To locate the biaxial strain in the plane normal to [001] giving a pressure of 4.7 GPa (within 0.2 GPa) for Hf (hcp), a series of r2SCAN calculations was run in the unnamed code. The grid of settings comprised -3, -2.5, -2, -1.5, -1 and -0.5 % only.

At -1 %, the initial calculation yielded 1.5 GPa. The value obtained so far was too low. Since stretching a crystal lowers the pressure in it, the next run used -2 %, which gave 3.1 GPa. According to a linear estimate based on the last two runs, the target lay at about -3.00 %. The next run was therefore made at -3 %, giving 4.8 GPa. The result met the target of 4.7 GPa within the tolerance, so no further runs were made.